### Search over pressure for a target band gap of KNbO3 (cubic perovskite)

The aim is to find the pressure at which KNbO3 (cubic perovskite) has a band gap of 1.92 eV to within 0.01 eV. Each run is an r2SCAN calculation in the unnamed code. Runs are restricted to -2, -1, 0, 2.1, 3, 4.5, 7, 9, 15, 22.5, 30, 50, 75 and 100 GPa, with no intermediate settings possible.

At 0 GPa, the first calculation yields 1.95 eV. With the value too high and only one point so far, the next calculation is placed at 3 GPa, which yields 1.98 eV. A straight line through the last two results puts the target near -3.00 GPa. We run the nearest available setting, -2 GPa, and get 1.92 eV. This is within the tolerance, so the search ends after three runs.